Target: a density of 6.900 g/cm³, within 0.200 g/cm³, among 14 crystals of space group R-3m that contain nitrogen. Each candidate is calculated in turn with PET-OMAD-S in UPET 0.3.1. The candidates, with their known mean atomic mass:

| candidate | mean atomic mass (u) |
|---|---|
| Ti2CN | 30 |
| LaYN2 | 64 |
| NbCuN2 | 46 |
| Hf2Ti2VN5 | 57 |
| Y6ScInN8 | 50 |
| Sc8AlInN10 | 32 |
| Y2AlIn2N5 | 50 |
| ZrTiN2 | 42 |
| Y2Sc5N7 | 36 |
| Y6ScAlN8 | 45 |
| YScAl2N4 | 30 |
| Y6ScGaN8 | 48 |
| YScIn2N4 | 52 |
| Hf3Nb2CN4 | 79 |

Among crystals of space group R-3m that contain nitrogen, a higher mean atomic mass has mostly gone with a higher density in earlier results. The search uses this as a guide.

The search begins with Y6ScAlN8, at 5.671 g/cm³.

The result is too low. Next is Hf2Ti2VN5, whose mean atomic mass is higher (57 u), giving 9.568 g/cm³.

Too high, so we move to a lower mean atomic mass: NbCuN2, with 46 u, gives 6.286 g/cm³.

The last two results, joined by a straight line, point to a mean atomic mass of about 48 u. The nearest candidate left is Y6ScGaN8 (48 u), which gives 5.950 g/cm³.

The rule of thumb fails for Y6ScGaN8, whose result moved away from the target. So the mean atomic mass alone does not determine the outcome. The search continues. Since the value falls short of the target, YScIn2N4 follows, with a higher mean atomic mass (52 u) and a result of 6.908 g/cm³.

The result is within tolerance, and the search ends with this crystal after five runs.